MACE-MPA-0 calculations in MACE, done one candidate at a time, are used to find which of 14 films that contain rubidium has a surface energy within 0.02 J/m² of 0.56 J/m². From earlier calculations we already know the mean nearest-neighbour distance of every candidate, as the following table shows.

| candidate | crystal structure | film | mean nearest-neighbour distance (Å) |
|---|---|---|---|
| RbAu(110) | CsCl type | 14.8 Å | 3.559 |
| RbCl(001) | rock salt | 10.0 Å | 3.301 |
| RbFeS2(001) | C2/c | 7.2 Å | 2.434 |
| RbO(100) | Immm | 12.5 Å | 2.153 |
| RbYS2(11-20) | R-3m | 6.1 Å | 2.818 |
| RbLuSe2(11-20) | R-3m | 6.2 Å | 2.913 |
| CsRbSnBr6(110) | F-43m | 7.9 Å | 2.881 |
| RbSmS2(11-20) | R-3m | 6.2 Å | 2.873 |
| Rb2KCrF6(110) | Fm-3m | 12.7 Å | 2.202 |
| Rb2Se(110) | antifluorite | 11.5 Å | 3.430 |
| RbAlO2(100) | Pna2_1 | 8.5 Å | 2.014 |
| RbFe2As2(101) | I4/mmm | 10.7 Å | 2.542 |
| RbLuSO(11-20) | R3m | 5.5 Å | 2.441 |
| CsRbI2(11-20) | R-3m | 13.5 Å | 3.720 |

For films that contain rubidium, earlier results suggest that the surface energy is mostly lower where the mean nearest-neighbour distance is larger. We use this as a guide.

The search begins with RbFe2As2(101), for which the surface energy is 0.73 J/m². The value is too high. RbLuSe2(11-20), whose mean nearest-neighbour distance is larger at 2.913 Å, comes next and gives 0.56 J/m². This crystal meets the target within the tolerance, and no further candidates need to be checked.